Which share of Ge replaced by Si brings the Poisson's ratio of GeO2 (rutile) to 0.20? We accept results within 0.01. Each run is done with VASP 6.6.1 at the PBEsol level. Runs are only possible at 0, 25, 50, 75 and 100 %.

Run 1 is at 25 % and gives 0.25.

The value is above the target. To find the direction, a second run is made at 0 %. The result is 0.26.

The last change made things worse. We turn around and run 50 %, which gives 0.24.

We moved in the right direction but fell short. So we go on to 75 %. The result is 0.23.

The last change helped but did not reach the target. We go further, to 100 %, and get 0.21.

This value is close enough to the target of 0.20. The search took five runs.